Using PBE in VASP, runs at several settings of biaxial strain in the (001) plane are made until the density of AlAuPt10P2 (Pmmm) lies within 0.01 g/cm³ of 16.74 g/cm³. At settings other than 0, +0.75, +1.5 and +2.25 %, no runs are possible.

At 0 %, the first run gives 16.96 g/cm³. The value so far is too high. Since stretching a crystal usually lowers its density, the next setting is +1.5 %, which gives 16.81 g/cm³. The straight line through the last two points meets the target near +2.20 %. Next, then, is +2.25 %, with 16.74 g/cm³. That result is close enough to the target of 16.74 g/cm³, and the search stops after three runs.